The aim is to identify, among 10 crystals of space group I4_1/amd, one with a heat capacity at 300 K of 22.7 J/(K·mol of atoms) within 0.2 J/(K·mol of atoms), and to this end the candidates are calculated one at a time with PET-OMAD-S in UPET. Previous calculations supply the volume per atom of all candidates considered here, which are listed in the following table.

| candidate | volume per atom (Å³) |
|---|---|
| CaSi2 | 19.954 |
| AlAg | 16.121 |
| WB | 10.285 |
| NbAl | 16.542 |
| ScPO4 | 10.465 |
| CrB | 8.130 |
| TiAl | 16.026 |
| MoB | 10.162 |
| LiInO2 | 10.947 |
| HfO2 | 13.795 |

The choice of candidates is guided by earlier results for crystals of space group I4_1/amd, in which the heat capacity at 300 K is mostly higher where the volume per atom is larger.

1. For the first candidate, CrB, the result is 17.0 J/(K·mol of atoms).
2. The result is too low, so a candidate with a larger volume per atom is needed, and TiAl, at 16.026 Å³, gives 22.7 J/(K·mol of atoms).

The search therefore ends with this crystal, which matches the target of 22.7 J/(K·mol of atoms) after two runs.